# Finding a target Grüneisen parameter for NbB2 (P6/mmm) by varying the share of Nb replaced by V

At which share of Nb replaced by V does the Grüneisen parameter of NbB2 (P6/mmm) reach 2.06, within 0.04? We answer this with calculations using PET-OMAD-S in UPET. Runs are available at 0, 33.3, 66.7 and 100 % and at no other settings.

The first run, at 100 %, gives 1.32. The value from the first run, made at the end of the range, is too low. The remaining settings all lie on one side, so 66.7 % comes next. It yields 1.35. We are closer but not there yet. A run further on, at 0 %, gives 2.08. This lies within the tolerance, so we are done.